The aim here is to find the biaxial strain in the (110) plane at which the strain normal to the plane of Si (diamond) reaches 1.6 %, to within 0.1 %. This was done with calculations using CHGNet 0.3.0 in the chgnet package. Because the available runs cover just -1.5, -0.75, +0.75 and +1.5 %, the question can only be answered to the resolution of these settings.

Starting at +0.75 % gives a value of −0.4 %. It is known that a crystal that is stretched in a plane usually gets thinner across it. As the result up to this point was too low, this pointed towards −1.5 %, which gave 1.7 %. Since this is within the tolerance, the search stopped at this point, having taken two runs.